This section looks for an electron affinity of 2.99 eV, within 0.06 eV, among 11 films that contain nitrogen. We compute the electron affinity of each candidate separately, with PBE in ABINIT.

Earlier calculations provide the band gap for each candidate, as listed in the table.

```
candidate	crystal structure	film	band gap (eV)
ScN(001)	rock salt	4.5 Å	0.53
AlGa2P2N(010)	Cm	5.5 Å	0.80
Sc2AlIn2N5(010)	Imm2	9.1 Å	1.27
LiCuSi4N6(110)	–	9 Å, Cu at the surface	2.53
LiAgSi4N6(110)	–	9 Å, Ag at the surface	1.91
InN(110)	zinc blende	3.6 Å	1.14
Al5GaN6(10-10)	P31m	14.1 Å	2.89
AlN(110)	zinc blende	7.8 Å	2.26
AlB2N3(100)	I-4m2	8.2 Å	1.53
LiSi2N3(110)	–	9 Å, Li at the surface	3.60
Sc2InN3(10-10)	P-3m1	11.3 Å	0.34
```

Among films that contain nitrogen, earlier results link a larger band gap to a smaller electron affinity in most cases. This guides the search.

The first candidate is AlGa2P2N(010). Its electron affinity comes out at 4.61 eV. This is too high. So a crystal with a larger band gap is next: Al5GaN6(10-10), with a band gap of 2.89 eV. It gives 2.96 eV. This meets the target of 2.99 eV, so the search ends here.